**Finding the share of Ga replaced by Al that gives Ga2In2Se3S (P3m1) a wanted density**

For Ga2In2Se3S (P3m1), the density is to be brought to 5.054 g/cm³, within 0.030 g/cm³, by choosing the share of Ga replaced by Al. Calculations with PET-OMat-S+D3(BJ) in UPET at different settings settle the question. Here the available settings are 0, 25, 50, 75 and 100 %, and results exist for no others.

At 75 %, the first run gives a value of 4.616 g/cm³. That lies below the target. To learn which way to move, we add a run at 100 %, which gives 4.454 g/cm³. On a straight line through the last two points, the target lies at about 7 %. The closest setting we can use is 0 %, and there the result is 5.074 g/cm³. That is close enough to the target, and the search is complete after three runs.

The table below lists every run described above, in the order in which it was carried out.

| share replaced (%) | density (g/cm³) |
|---|---|
| 75 | 4.616 |
| 100 | 4.454 |
| 0 | 5.074 |